Among 10 films with (11-20) faces, the task is to find one with an electron affinity of 3.75 eV, within 0.03 eV. The electron affinity is calculated with revPBE in GPAW, one candidate at a time. All calculations used structures that had been relaxed beforehand with PBEsol.

The following table gives the band gap of the candidates, based on earlier calculations.

```
candidate         crystal structure    film  band gap (eV)
Ga2SbAs(11-20)                  R3m  10.4 Å           0.58
MgZn2HgS4(11-20)               P3m1   9.8 Å           1.95
Zn4SeS3(11-20)                 P3m1   9.6 Å           2.51
InBAsP(11-20)                  P3m1   3.7 Å           1.10
Ga2InSbP2(11-20)               P3m1   8.1 Å           0.91
Zn2PI(11-20)                    R3m   8.1 Å           2.06
CdZnS2(11-20)                  P3m1   3.9 Å           2.90
In3SbP2(11-20)                 P3m1   4.3 Å           1.70
ZnCdTeSe(11-20)                P3m1   8.5 Å           1.75
VInC2(11-20)                    R3m   8.5 Å           0.18
```

Earlier results for films with (11-20) faces show that those with a larger band gap mostly have a smaller electron affinity. This guides the choice of candidates. The search begins with CdZnS2(11-20). Its electron affinity is 3.26 eV. Since the value is too low, the next choice is In3SbP2(11-20), with a smaller band gap of 1.70 eV. The result is 3.27 eV. That is too low. A candidate with a smaller band gap is needed, so Ga2SbAs(11-20) (0.58 eV) comes next and gives 3.88 eV. A linear estimate puts the target at a band gap of about 0.82 eV. Of the remaining crystals, Ga2InSbP2(11-20) comes closest with 0.91 eV, and its calculation gives 3.73 eV. That value is close enough to 3.75 eV, so this crystal is the one sought, found after four runs.